### Locating a desired volume per atom among crystals of four elements

This section looks among 14 crystals of four elements for one whose volume per atom lies within 0.500 Å³ of 24.300 Å³. Each candidate was calculated in turn with PBE+D3(BJ) in VASP.

The candidates and their known mean atomic masses are as follows.

```
candidate            mean atomic mass (u)
TaWTeSe3 (Imm2)                     121.6
GaIn5Te2Se4 (P3m1)                  101.2
Bi2Sb4Te8Se (Cm)                    133.7
Cd4Hg2Se5S (P3m1)                   106.5
AlPd3Bi2Br2 (I-4m2)                 115.5
TiCdCl2O2 (Pmm2)                     43.9
Zn2CdSnO4 (Imm2)                     53.2
Zn2Cd2TeS3 (P3m1)                    72.4
TaInAs2Cl2 (Pm)                      86.1
SiGeAs2Cl2 (Pmm2)                    53.6
NbBi2SbCl2 (P3m1)                   117.3
VReTeSe3 (P3m1)                     100.3
Nb3MoSe3S5 (Cm)                      64.3
ReMoSe2S2 (C2/m)                     84.0
```

Earlier results show a tendency among crystals of four elements: a higher mean atomic mass mostly goes with a larger volume per atom. This served as a guide for the choice.

I began with Zn2CdSnO4, which gave 15.755 Å³. With the result too low, a higher mean atomic mass was called for, and Cd4Hg2Se5S (106.5 u) came next, giving 28.376 Å³. From the last two results, a linear estimate pointed to a mean atomic mass of about 89.3 u. Among the remaining candidates, TaInAs2Cl2 was closest, with 86.1 u, and its result was 25.622 Å³. A straight line through the last two results put the target at a mean atomic mass of about 76.3 u. Of the remaining candidates, Zn2Cd2TeS3 came nearest (72.4 u) and gave 24.241 Å³. This crystal is the one that was sought, and the search ended after four runs.